**Setting the biaxial strain in the (001) plane to hit a target minimum direct gap for Nb2O5 (Pmm2)**

To find the biaxial strain in the (001) plane that gives Nb2O5 (Pmm2) a minimum direct gap of 1.958 eV (within 0.020 eV), I ran Quantum ESPRESSO with PBE at several settings. Keep in mind that the settings are limited to 0, +1.5, +3 and +4.5 %.

The starting point was 0 %, which gave 2.146 eV.

The first run used a setting at one end of the range, and its value was too high. So only settings on one side are left. Next I tried +1.5 %. It gives 2.071 eV.

The step helped but fell short. So I went further, to +4.5 %. That gave 1.748 eV.

From the last two runs, a linear estimate gives roughly +2.5 %. So I ran +3 %, the nearest setting. That gave 1.945 eV.

This lies within the tolerance of the target. The search took four runs.